## Screening films that contain sulfur by electron affinity

The question is which of 12 films that contain sulfur has an electron affinity of 1.864 eV, within 0.050 eV. The electron affinity is calculated with PBE in VASP, one candidate at a time. Structural relaxation was done separately, with PBEsol, prior to the calculations reported here.

The following table gives, for each candidate, the band gap obtained in earlier calculations.

<table>
<tr><th>candidate</th><th>crystal structure</th><th>film</th><th>band gap (eV)</th></tr>
<tr><td>Li3AuS2(010)</td><td>Ibam</td><td>5.6 Å</td><td>2.45</td></tr>
<tr><td>Ba3Pb2S5(110)</td><td>–</td><td>11 Å, Pb at the surface</td><td>0.63</td></tr>
<tr><td>MgZn4S5(100)</td><td>I-4</td><td>4.3 Å</td><td>2.23</td></tr>
<tr><td>Pb2TeS(010)</td><td>C2/m</td><td>17.6 Å</td><td>0.81</td></tr>
<tr><td>Ag8SO3(111)</td><td>–</td><td>11 Å, S at the surface</td><td>0.65</td></tr>
<tr><td>InAgS2(110)</td><td>I-42d</td><td>8.2 Å</td><td>1.27</td></tr>
<tr><td>Ge2SnS3(11-20)</td><td>P3m1</td><td>5.8 Å</td><td>0.49</td></tr>
<tr><td>Al2CS(11-20)</td><td>P3m1</td><td>3.4 Å</td><td>1.85</td></tr>
<tr><td>Pb5Te2S3(11-20)</td><td>R-3m</td><td>8.6 Å</td><td>1.05</td></tr>
<tr><td>SnPbTeS(11-20)</td><td>R3m</td><td>8.6 Å</td><td>0.86</td></tr>
<tr><td>PdPtSe2S2(001)</td><td>P2_1/c</td><td>11.2 Å</td><td>0.24</td></tr>
<tr><td>Hg2TeS(11-20)</td><td>R3m</td><td>4.4 Å</td><td>1.29</td></tr>
</table>

Among films that contain sulfur, a larger band gap has generally gone together with a smaller electron affinity in earlier results, which helps to decide which candidate to try. The first candidate is Al2CS(11-20), with a calculated electron affinity of 3.415 eV. That is too high, so a crystal with a larger band gap is chosen next: Li3AuS2(010), whose band gap is 2.45 eV. It gives 1.857 eV. With this the result falls inside the tolerance, which identifies the crystal that was looked for.